Screening crystals of three elements for a chosen value of the transverse speed of sound

Which of 10 crystals of three elements has a transverse speed of sound of 4.8 km/s, to within 0.1 km/s? We calculate the transverse speed of sound with PET-MAD-S 1.6 in UPET, one candidate at a time.

We already have the mean atomic mass for all candidates. These values are listed here.

| candidate | structure | mean atomic mass (u) |
|---|---|---|
| TiNbRu2 | Heusler | 86 |
| ScZnAu | P6_3/mmc | 102 |
| Ti3V2N5 | Immm | 32 |
| ZrNb3C4 | Pmmm | 52 |
| Lu4PN3 | Pm-3m | 97 |
| Mg2AsN3 | Cmc2_1 | 28 |
| NbW2Mo3 | C2/m | 125 |
| AgInTe2 | P4/mmm | 119 |
| BeInAs | P6_3/mmc | 66 |
| PtSbAs | P2_13 | 131 |

Earlier results for crystals of three elements show that those with a higher mean atomic mass mostly have a lower transverse speed of sound. This guides the choice of the next candidate. We start with AgInTe2, whose transverse speed of sound comes out as 1.8 km/s. That is too low, so next we take a crystal with a lower mean atomic mass: Ti3V2N5, whose mean atomic mass is 32 u. It gives 4.8 km/s. This result is within the tolerance of the target value, so the search stops, having needed two runs.